For Rb2CuSbCl6 (P-3m1), which pressure gives a lattice parameter a of 6.964 Å, within 0.020 Å? Each run is a PBEsol calculation in SIESTA. Only the following settings are available: 0, 1.5, 3, 4.5 and 6 GPa.

Start at 0 GPa. Result: 7.082 Å. Because pressure usually shortens the lattice parameters and the current value is too high, the next setting to try is 3 GPa. This yields 6.879 Å. The last two runs define a straight line. It hits the target near 1.7 GPa. The run at 1.5 GPa, the nearest setting, gives 6.968 Å. The target was 6.964 Å. This result is within the tolerance, so the search ends.